Finding the biaxial strain in the (11-20) plane that gives AlInAs2 (P3m1) a chosen density

Here we look for the biaxial strain in the (11-20) plane at which the density of AlInAs2 (P3m1) equals 4.91 g/cm³, within 0.01 g/cm³, based on PET-OMAD-S calculations in UPET. Runs are available only at the following settings: -3, -2, -1 and 0 %.

At 0 %, the starting point, the result is 4.76 g/cm³.

At this point the value is too low. We know that stretching a crystal usually lowers its density. Following that, the next choice is -1 %, and the result is 4.81 g/cm³.

A linear estimate from the last two runs points to about -3.0 %. The run is made at -3 %, the nearest available setting, and yields 4.92 g/cm³.

That is within the tolerance, so the search ends here.